Among 11 crystals that contain scandium, one with a density of 10.516 g/cm³, within 0.300 g/cm³, is wanted. The calculations are done with PBEsol in GPAW, candidate by candidate. For every candidate, the mean atomic mass is already known. It is given in the following table.

```
candidate      structure  mean atomic mass (u)
KScSn2O6          P4/mmm                 41.75
Sc2C               P-3m1                 33.97
ScZnAu6           P4/mmm                161.52
LaLuSc2Se6          P3m1                 87.76
ScAl3B2N6             Cm                 19.30
ScTaInC            P-6m2                 88.18
ScAs2S4I          P4/mmm                 56.24
ScGeSbTe4          I-4m2                107.11
ScP2              P6/mmm                 35.63
Ba4Y2ScInSe10         Cm                 93.15
Sc2C                R-3m                 33.97
```

For crystals that contain scandium, a higher mean atomic mass has mostly gone together with a higher density in earlier results, and this helps us decide which candidate to try.

The search starts with ScAs2S4I, which gives 3.494 g/cm³.

The value falls short of the target, so we go to a higher mean atomic mass. For ScGeSbTe4 (mean atomic mass 107.11 u), the result is 6.072 g/cm³.

The value lies below the target. We therefore choose a crystal with a higher mean atomic mass, namely ScZnAu6 (161.52 u), which gives 15.664 g/cm³.

After three runs, the search ends without a match. From the results so far and the rule that guided the search, the crystal we are looking for should have a mean atomic mass between 107.11 u and 161.52 u. However, none of the untried candidates falls in that range. The closest result was that of ScGeSbTe4, at 6.072 g/cm³.